The density of GeSb2Te2S2 (Cm) is to reach 5.26 g/cm³, within 0.02 g/cm³, by choice of the pressure. Runs use r2SCAN in VASP. Calculations can be run at 0, 0.5, 1 and 1.5 GPa only.

Starting at 0.5 GPa gives 5.04 g/cm³.
The current value is too low. It is known that pressure raises the density. The next setting is therefore 1.5 GPa, giving 5.25 g/cm³.
That meets the target: 1.5 GPa, with 5.25 g/cm³.